**Picking one of the crystals that contain oxygen by its density**

Using r2SCAN+D3(BJ) in the unnamed plane-wave code, we calculate the density of 9 crystals that contain oxygen, one at a time, until we find one at 3.6 g/cm³ within 0.2 g/cm³. The mean atomic mass of the candidates is already available and is listed here.

| candidate | mean atomic mass (u) |
|---|---|
| SnO (P4/nmm) | 67.35 |
| TiO (NiAs type) | 31.93 |
| CaO (rock salt) | 28.04 |
| H2CO3 (Cmcm) | 10.34 |
| SiO2 (P6_422) | 20.03 |
| MgO (WC type) | 20.15 |
| NiO (rock salt) | 37.35 |
| MnAl2O4 (spinel) | 24.70 |
| BaTiO3 (R3m) | 46.64 |

Earlier results show that, for crystals that contain oxygen, the density is mostly higher where the mean atomic mass is higher. This is the rule we use to pick candidates. Starting with BaTiO3, we find a density of 6.0 g/cm³. The result is above the target. We therefore move to a lower mean atomic mass and try MnAl2O4 (24.70 u), which gives 4.2 g/cm³. From a straight line through the previous two results, the target should sit at a mean atomic mass near 17.39 u. The best match left is SiO2, whose mean atomic mass is 20.03 u, and it gives 2.5 g/cm³. Drawing a straight line through the last two results, we expect the target near a mean atomic mass of 23.05 u. The closest remaining candidate is MgO, at 20.15 u, which gives 3.5 g/cm³. With that, this crystal meets the target of 3.6 g/cm³, and no further candidates need checking.